For B2SbAs (P-4m2), the pressure required for a maximum zone-centre phonon frequency without LO shift of 736.2 cm⁻¹ within 3.0 cm⁻¹ is located by successive PBEsol runs in Quantum ESPRESSO. Calculations are available only at the following settings: 0, 4, 8 and 12 GPa.

The search starts at 0 GPa, giving 672.7 cm⁻¹. With the first result, obtained at the end of the range, lying below the target, the remaining candidates all lie on one side. 4 GPa follows and yields 696.3 cm⁻¹. Taking the last two results as linear gives about 10.8 GPa for the target. The nearest available setting is 12 GPa, with 738.3 cm⁻¹. The target of 736.2 cm⁻¹ is thus reached within tolerance after three runs.

The complete run sequence, in order of execution, is given below.

<table>
<tr><th>pressure (GPa)</th><th>max. phonon at Γ, no LO shift (cm⁻¹)</th></tr>
<tr><td>0</td><td>672.7</td></tr>
<tr><td>4</td><td>696.3</td></tr>
<tr><td>12</td><td>738.3</td></tr>
</table>